### Looking through films that contain tungsten for a target surface energy

Among 10 films that contain tungsten, one with a surface energy of 3.9 J/m², within 0.1 J/m², is wanted. The calculations are done with PBEsol in VASP 6.6.1, candidate by candidate. Earlier calculations give the mean nearest-neighbour distance for every candidate, as shown in the following table.

| candidate | crystal structure | film | mean nearest-neighbour distance (Å) |
|---|---|---|---|
| WMo2(100) | Fmmm | 6.3 Å | 2.573 |
| TaVWSi6(110) | I4mm | 4.5 Å | 2.495 |
| ZrWC(11-20) | P3m1 | 4.7 Å | 2.090 |
| WMoSi4(100) | Cmmm | 9.1 Å | 2.531 |
| V2WC3(10-10) | P-62c | 8.5 Å | 2.029 |
| MgWO4(110) | I4_1/amd | 9.5 Å | 1.836 |
| WP(110) | I4_1md | 4.5 Å | 2.417 |
| ZrWN2(11-20) | P-6m2 | 3.6 Å | 2.038 |
| IrWO5(010) | Amm2 | 3.9 Å | 1.867 |
| TaWC(11-20) | P3m1 | 4.6 Å | 2.075 |

Among films that contain tungsten, earlier results suggest that the surface energy is mostly higher when the mean nearest-neighbour distance is larger. The search makes use of this trend.

The search starts with ZrWC(11-20), which gives 2.8 J/m². The value falls short of the target, so we go to a larger mean nearest-neighbour distance. For WP(110) (mean nearest-neighbour distance 2.417 Å), the result is 2.1 J/m². Here the rule of thumb fails: the result for WP(110) lies further from the target. Other things besides the mean nearest-neighbour distance matter, and we go on. Since the result is below the target, we look for a larger mean nearest-neighbour distance. WMo2(100), at 2.573 Å, gives 3.8 J/m². With a result this close to 3.9 J/m², this crystal is the answer, found after three runs.